Among 12 crystals of three elements, one with a Debye temperature of 300 K is sought, within 20 K. The candidates are calculated one by one with MACE-MPA-0 in MACE. Each candidate has a known mean nearest-neighbour distance from previous calculations. The table shows these values.

\begin{tabular}{lr}
\hline
candidate & mean nearest-neighbour distance (Å) \\
\hline
TiGeO3 (cubic perovskite) & 2.1060 \\
Ta2Nb4C3 (Cm) & 2.1913 \\
CrMoP2 (P-3m1) & 2.3680 \\
NaGa6Pd (P4/mmm) & 2.6607 \\
KBiO2 (R-3m) & 2.5529 \\
KHgTe (C2/m) & 3.1033 \\
Ga4InP5 (R3m) & 2.4004 \\
Co2CuRu (P-6m2) & 2.5532 \\
Ni5Pd3B4 (Cm) & 2.0718 \\
NbMoN2 (Imm2) & 2.1801 \\
Cs5Sr2As3 (I4/mmm) & 3.5583 \\
NbCo2Cu (P3m1) & 2.5375 \\
\hline
\end{tabular}

Candidates are chosen with one trend in mind. In earlier results for crystals of three elements, those with a larger mean nearest-neighbour distance mostly show a lower Debye temperature.

The first candidate is Ni5Pd3B4. Its Debye temperature comes out as 409 K.

The value exceeds the target. The search moves to a larger mean nearest-neighbour distance. CrMoP2 has 2.3680 Å and gives 625 K.

This goes against the rule of thumb. CrMoP2 moved the result away from the target. Factors other than the mean nearest-neighbour distance play a part. Next, KHgTe, picked for its larger mean nearest-neighbour distance of 3.1033 Å because the last value was too high. It returns 109 K.

A straight line through the last two results puts the target at a mean nearest-neighbour distance of about 2.8311 Å. Of the crystals left, NaGa6Pd comes nearest, with 2.6607 Å. It gives 207 K.

The value is too low. The next crystal, Ga4InP5, has a smaller mean nearest-neighbour distance of 2.4004 Å. The result is 363 K.

A linear estimate from the last two results points to a mean nearest-neighbour distance near 2.5055 Å. The closest remaining candidate is NbCo2Cu (2.5375 Å). Its result is 314 K.

This crystal reaches 300 K within the tolerance. The search stops here.